The aim here is to find at which thickness of a film with (100) faces the ionisation energy of GaAlAs2 (Pmn2_1) comes to 5.303 eV, within 0.006 eV. I answer this with LDA calculations in CP2K. The crystal structures were relaxed beforehand with r2SCAN. Calculations can be carried out only at the following settings: 6.1, 8.1, 10.1 and 12.2 Å.

I began at 8.1 Å and obtained 5.236 eV. With the result below the target and no direction yet known, I tried 6.1 Å next, which gave 5.306 eV. This is close enough to 5.303 eV to fall within the tolerance, so no further runs were needed.